**Band gap across crystals of three elements: a screening study**

Which of the 11 crystals of three elements reaches a band gap of 2.6 eV, within 0.2 eV? To answer this, PBE+D3(BJ) calculations in CP2K are run for one candidate at a time. Structures used here come from an earlier relaxation with PBEsol.

The table below lists the mean atomic mass, already known, for each candidate.

| candidate | structure | mean atomic mass (u) |
|---|---|---|
| MgZnF4 | I4_1md | 27.61 |
| Li2HCl | P4/mmm | 12.58 |
| CdHgS2 | P3m1 | 94.28 |
| BiSbTe4 | P-6m2 | 140.19 |
| InAg3O2 | Cmce | 78.40 |
| Mg2P2O7 | C2/m | 20.23 |
| CdSnO3 | R32 | 55.82 |
| NaBr2Cl | P4/mmm | 54.56 |
| BaMg2Tl | Heusler | 97.58 |
| Si5SnC6 | R3 | 27.60 |
| K4ICl3 | Pm-3m | 48.71 |

Earlier results for crystals of three elements show that those with a higher mean atomic mass mostly have a smaller band gap, and this guides the choice.

1. Starting with BiSbTe4, the calculation gives 0.0 eV.
2. With the result too low, CdHgS2 is chosen for its lower mean atomic mass of 94.28 u. It yields 0.2 eV.
3. Too low. Next comes NaBr2Cl, whose mean atomic mass is lower, at 54.56 u, and its result is 1.0 eV.
4. Since the result is below the target, the next candidate has a lower mean atomic mass. The choice is Si5SnC6 (27.60 u), which gives 2.6 eV.

With this result, the crystal sought has been found.